## Formation energy across crystals that contain barium: looking for a match

Using r2SCAN in the unnamed plane-wave code, I compute the formation energy of one candidate after another among 12 crystals that contain barium until one is at -1.177 eV/atom to within 0.090 eV/atom.

Earlier calculations give the following volumes per atom for the candidates:

| candidate | structure | volume per atom (Å³) |
|---|---|---|
| BaCaZnN2 | Cmcm | 19.5 |
| Ba6AlGaO10 | I-42m | 17.1 |
| BaSe3 | Cmcm | 34.3 |
| BaCa3Ti4O12 | Im-3m | 11.8 |
| Ba2ZrNbO6 | P4/mmm | 14.3 |
| Ba6GaBiO2 | P4/mmm | 32.4 |
| BaPtS3 | P6_3/mmc | 23.8 |
| Ba2ScNbO6 | P4/mmm | 14.0 |
| Ba2ScAl3O8 | P3 | 15.8 |
| Ba2CaSn3O9 | P-3m1 | 13.7 |
| BaRu2O6 | P-31m | 14.8 |
| BaInBO3F2 | P-62c | 13.3 |

Previous results for crystals that contain barium link a larger volume per atom with a higher formation energy in most cases, and I choose the next candidate with that in mind. I started with BaCa3Ti4O12 and got -3.381 eV/atom. Too low. I moved to Ba6GaBiO2, whose volume per atom is larger (32.4 Å³), and got -1.533 eV/atom. That is too low, so next is a crystal with a larger volume per atom: BaSe3, at 34.3 Å³. It gives -1.183 eV/atom. Close enough to -1.177 eV/atom. This is the one.